### The volume per atom of BaNi2P2 (I4/mmm) as a function of biaxial strain in the (001) plane

The question is which biaxial strain in the (001) plane gives BaNi2P2 (I4/mmm) a volume per atom of 18.082 Å³, within 0.030 Å³. Runs at several settings with PBEsol in SIESTA answer it. For reference, the available settings are -2, -1, 0, +1 and +2 %, and no others.

We begin at -2 %, which gives 17.512 Å³. The value so far is too low. Since stretching a crystal usually gives it more volume, the next run moves to -1 %, which gives 17.653 Å³. From the last two runs, a linear estimate gives roughly +2.0 %. The next run is at +2 %, the nearest available setting, with a result of 18.072 Å³. This lies within the tolerance, so the search ends after three runs.